At which biaxial strain in the (001) plane does the in-plane stress of W3MoO12 (Pmm2) come to 2.7 GPa, within 0.6 GPa? Calculations with PET-MAD-S 1.6 in UPET answer this. Runs are possible at -1.6, -0.8, +0.8 and +1.6 % only.

A first run at +1.6 % returns 6.0 GPa. The value so far is too high. Since more stretching needs more tensile stress, the search moves to +0.8 %, which gives 3.0 GPa. With this result inside the tolerance, the search concludes after two runs.